We search 10 crystals that contain tellurium for one with a Young's modulus of 51.99 GPa to within 0.70 GPa, computing each candidate in turn with MACE-MPA-0+D3(BJ) in MACE 0.3.16.

The candidates and their volume per atom, as obtained in earlier calculations, are:

| candidate | volume per atom (Å³) |
|---|---|
| SiTeO4 (Cmmm) | 11.0 |
| CdCu2GeTe4 (I-4) | 28.5 |
| Bi4Te3S3 (P2/m) | 30.0 |
| Sb4AsTe4Br (Cm) | 30.6 |
| Al6Ga2Te3Se5 (Pm) | 26.6 |
| ZnTe (wurtzite) | 28.7 |
| InBi4SbTe9 (Cm) | 32.9 |
| Bi3SbTe5Se (Cm) | 32.6 |
| Hg4Te3Se (R3m) | 34.0 |
| Bi3SbTe4Se2 (Pm) | 31.6 |

Guided by earlier results for crystals that contain tellurium, in which the Young's modulus is mostly lower where the volume per atom is larger, the search proceeds accordingly.

For SiTeO4, the first candidate, the Young's modulus comes out as 204.66 GPa.

This is too high, so a crystal with a larger volume per atom follows: Sb4AsTe4Br, with 30.6 Å³. It gives 35.09 GPa.

Linear estimation gives a volume per atom of about 28.6 Å³ for the target. Among the candidates left, ZnTe lies nearest at 28.7 Å³, and its result is 52.14 GPa.

This is the crystal sought, and the search ends after three runs.